# A target minimum direct gap for ZnO (wurtzite): search over the biaxial strain in the (11-20) plane

The task is set for ZnO (wurtzite). At which biaxial strain in the (11-20) plane does its minimum direct gap come to 0.500 eV, within 0.020 eV? Calculations with WC in GPAW are used to answer this. The crystal structures were relaxed beforehand with PBE. This is a different method. Available settings: -3, -1.5, 0, +1.5 and +3 %. No other settings can be run.

At +1.5 %, a first value of 0.538 eV is obtained.

The value is too high. Which way to go cannot be told from one run. A second run at +3 % gives 0.446 eV.

No setting meets the tolerance. The target of 0.500 eV lies between the results of +1.5 % and +3 %, which are neighbours among the available settings. Neither result is close enough. The nearest is obtained with +1.5 %, at 0.538 eV. A straight line between the two results reaches the target at about +2.1 %.